# Finding the pressure that gives ZnS (wurtzite) the lattice parameter c I want

The question is at which pressure the lattice parameter c of ZnS (wurtzite) reaches 6.081 Å, within 0.009 Å, and PBEsol calculations in VASP 6.6.1 are used to find it. Runs are only possible at 0, 2.5, 5 and 7.5 GPa, so the answer has to come from one of those settings.

Starting at 2.5 GPa, the calculation yields 6.154 Å. Because pressure usually shortens the lattice parameters, a result that is too high points toward 5 GPa. Running that setting gives 6.104 Å. The direction was right, but the step was too small. Going further, to 7.5 GPa, yields 6.060 Å. No available setting hits the target. The neighbouring settings 5 GPa and 7.5 GPa bracket 6.081 Å, yet both miss it by more than the tolerance, with 7.5 GPa coming closest at 6.060 Å. Interpolating linearly between them puts the target at roughly 6.3 GPa.